# Search over pressure for a given lattice parameter a in Fe2SiSn (P-6m2)

Calculations with PBEsol in the unnamed plane-wave code serve to determine the pressure at which Fe2SiSn (P-6m2) reaches a lattice parameter a of 5.049 Å, within 0.004 Å. The accessible settings are limited to 0, 3, 6 and 9 GPa, and no intermediate values can be run.

Starting at 0 GPa, the result is 5.096 Å. It is known that pressure usually shortens the lattice parameters. With the current value too high, the search moves to 6 GPa, and the run returns 5.047 Å. This meets the target of 5.049 Å within the tolerance, and no further runs are needed after two runs. By interpolation, the setting for exactly 5.049 Å is about 5.76 GPa.